This search looked among 17 crystals of two elements for one with a density of 4.8 g/cm³, within 0.5 g/cm³. Candidates were calculated one after another using PBEsol in VASP. The table below gives the known mean atomic mass of each candidate.

```
candidate   structure  mean atomic mass (u)
GaN          wurtzite                  41.9
Al5Ag            C2/m                  40.5
CaSi2          P6/mmm                  32.1
ZrTi2          P6/mmm                  62.3
Mg3P2           P-3m1                  27.0
TaGa2          P6/mmm                 106.8
HfAu2          I4/mmm                 190.8
MgIn3            Cmmm                  92.2
Ta2S5            Pbam                  74.6
AgSb2          P2_1/c                 117.1
AgI          wurtzite                 117.4
CuS2             Pa-3                  42.6
PdSb         P6_3/mmc                 114.1
Fe3Sn      Cu3Au type                  71.6
Fe3Ni5           Amm2                  57.6
CoRu7           P-6m2                  95.8
AuPd2       CdI2 type                 136.6
```

For crystals of two elements, earlier results indicated that the density is mostly higher where the mean atomic mass is higher. This was used to pick candidates.

First, Fe3Sn was calculated, giving 9.1 g/cm³. To bring the value down, a lower mean atomic mass was needed. Mg3P2, with a mean atomic mass of 27.0 u, came next and gave 2.3 g/cm³. The straight line through the two latest results met the target at a mean atomic mass of about 43.4 u, and CuS2, at 42.6 u, was the nearest candidate left. It gave 4.6 g/cm³. The value was within the tolerance, so this crystal was taken as the result of the search.